For CdHg2Te3 (Imm2), the density depends on the biaxial strain in the (001) plane. The aim is to find the setting that gives 7.255 g/cm³ within a tolerance of 0.010 g/cm³, and LDA calculations in CP2K 2026.2 are used for this. The settings at which a calculation may be performed are restricted to -2.4, -1.2, 0, +1.2 and +2.4 %.

A starting value of 7.338 g/cm³ is obtained at 0 %. The next setting is fixed by the observation that stretching a crystal usually lowers its density. As the present value is too high, the run is made at +2.4 %. It gives 7.248 g/cm³.

This is within the tolerance, and the search is ended. From interpolation between the runs, the setting for exactly 7.255 g/cm³ is estimated to be about +2.21 %.